**Screening films that contain tin for a given work function**

The goal is a crystal with a work function of 4.53 eV. A deviation of up to 0.02 eV is accepted. There are 14 films that contain tin to choose from. We calculate them one by one with PBEsol in the unnamed code.

For each candidate, the mean nearest-neighbour distance is known from earlier work. The table collects these results.

| candidate | crystal structure | film | mean nearest-neighbour distance (Å) |
|---|---|---|---|
| NiAg2Sn(100) | P4/nmm | 4.2 Å | 2.6121 |
| SnPb2Se3(11-20) | P-3m1 | 6.4 Å | 2.8902 |
| Ni8Si2GeSn(010) | – | 10 Å, Sn at the surface | 2.3209 |
| CoCu2Au3Sn6(10-10) | P-3m1 | 10.8 Å | 2.6113 |
| Ni3Ag2Sn2(010) | Cm | 10.0 Å | 2.4948 |
| CoSn2(101) | I4/mcm | 10.2 Å | 2.5991 |
| MgAu2Sn2Pb(11-20) | R3m | 4.6 Å | 2.7340 |
| FeSn(10-10) | P6/mmm | 16.5 Å | 2.5820 |
| AuSn2(001) | Pbca | 5.9 Å | 2.6689 |
| CoNiAg4Sn2(100) | – | 9 Å, Co at the surface | 2.6989 |
| CuAg2Sn(100) | P2_1/m | 4.9 Å | 2.6837 |
| MnAlCoSn(110) | – | 8 Å, Sn at the surface | 2.4655 |
| Mg3Cd3Sn2(0001) | – | 10 Å, Cd at the surface | 3.1052 |
| Mg3Sn(0001) | P6_3/mmc | 12.9 Å | 3.1007 |

Earlier results for films that contain tin show that those with a larger mean nearest-neighbour distance mostly have a smaller work function. This guides the choice of candidate.

1. The first candidate is MgAu2Sn2Pb(11-20). Its work function comes out at 4.04 eV.
2. The value falls short of the target. A smaller mean nearest-neighbour distance is called for. Ni8Si2GeSn(010) has 2.3209 Å and gives 4.53 eV.

This crystal meets the target of 4.53 eV. No more candidates need testing.